Which pressure brings the lattice parameter c of BaTiO3 (P4mm) to 3.9809 Å within 0.0070 Å? PET-OMAD-S runs in UPET 0.3.1 decide it. Choice of setting is restricted to 0, 2, 4 and 8 GPa.

Beginning at 0 GPa: 4.0665 Å. Pressure usually shortens the lattice parameters. With the value too high, this points to 4 GPa, which gives 3.9845 Å. This lies within tolerance. No further runs are needed.